## Locating a wanted band gap among crystals of three elements

Calculations with PW91 in Quantum ESPRESSO 7.5 search 10 crystals of three elements for a band gap of 4.1 eV, within 0.2 eV, one candidate at a time. A prior relaxation with PBEsol supplies the crystal structures for these calculations. The known mean atomic mass of the candidates is collected in the following table.

| candidate | structure | mean atomic mass (u) |
|---|---|---|
| ZnCuSe2 | R3m | 72 |
| ZnAl2O4 | spinel | 26 |
| NiPtGe2 | P2_1/m | 100 |
| NaSbTe2 | R-3m | 100 |
| Al2AsP | R3m | 40 |
| MgHgSe2 | P3m1 | 96 |
| In2AsP | R3m | 84 |
| HfNF | half-Heusler | 70 |
| YScO3 | P6_3/mmc | 36 |
| NbAl2Ni9 | P4/mmm | 56 |

The search draws on a trend among crystals of three elements: in earlier results, those with a higher mean atomic mass mostly show a smaller band gap.

We begin with Al2AsP and obtain 1.3 eV. That is too low, so the next candidate has a lower mean atomic mass: ZnAl2O4, at 26 u. It gives 4.1 eV. This crystal fits the target of 4.1 eV, and the search concludes after two runs in total.